Which of 12 crystals with the wurtzite structure has a density of 5.760 g/cm³ within 0.100 g/cm³? To answer this, the density was calculated candidate by candidate using MS2 in GPAW. The mean atomic mass of each candidate, known beforehand, is listed below.

| candidate | mean atomic mass (u) |
|---|---|
| CdSe | 95.69 |
| CdTe | 120.00 |
| InN | 64.41 |
| ZnS | 48.72 |
| AlSb | 74.37 |
| CdS | 72.23 |
| GaAs | 72.32 |
| LiCl | 21.20 |
| HgSe | 139.78 |
| SiGe | 50.36 |
| SiC | 20.05 |
| GaN | 41.87 |

The choice of candidates relied on earlier results for crystals with the wurtzite structure, in which the density is mostly higher where the mean atomic mass is higher. The first candidate is SiGe, with a density of 3.911 g/cm³. To raise the result, a candidate with a higher mean atomic mass was selected: CdSe, with 95.69 u. It gives 5.574 g/cm³. The value lies below the target. CdTe, whose mean atomic mass is higher at 120.00 u, was calculated next and gives 5.825 g/cm³. With this result within the tolerance, the search is complete. It required three runs.